Here it is shown how one of 10 crystals that contain tantalum can be found with a formation energy within 0.100 eV/atom of −0.458 eV/atom. Each calculation is made with PBEsol in GPAW and covers a single candidate. Earlier calculations have provided the mean nearest-neighbour distance of all candidates. They are collected in the following table.

```
candidate           mean nearest-neighbour distance (Å)
TaFeO4 (P2/c)                                     1.938
TaFeSn2O6 (P4/mmm)                                2.091
Ta2VN3 (P-6)                                      2.046
Ta4NbC5 (C2/m)                                    2.212
Ti2TaSiC4 (P3m1)                                  1.970
Sc2TaNbO8 (P2)                                    1.944
LiTa3 (Pm-3n)                                     2.635
TaRh3 (Cu3Au type)                                2.726
TaGe2B (P3m1)                                     2.297
TaNbRu6 (P4/mmm)                                  2.720
```

The choice of candidates can be guided by earlier results for crystals that contain tantalum. In those, the formation energy was mostly higher when the mean nearest-neighbour distance was larger. A value of −2.154 eV/atom is obtained for TaFeO4, the first candidate. The result lies below the target. For this reason TaGe2B is taken next, as its mean nearest-neighbour distance is larger (2.297 Å). A value of 0.279 eV/atom is obtained. From the last two results, a straight line suggests a mean nearest-neighbour distance of about 2.188 Å. The candidate closest to this is Ta4NbC5, with 2.212 Å, and a value of −0.672 eV/atom is found. Here a search is seen to end without a result. The guiding rule and the values obtained so far suggest that the wanted mean nearest-neighbour distance lies between 2.212 Å and 2.297 Å. However, no remaining candidate has a mean nearest-neighbour distance in this window, so no further run is made. The closest value, −0.672 eV/atom, belongs to Ta4NbC5.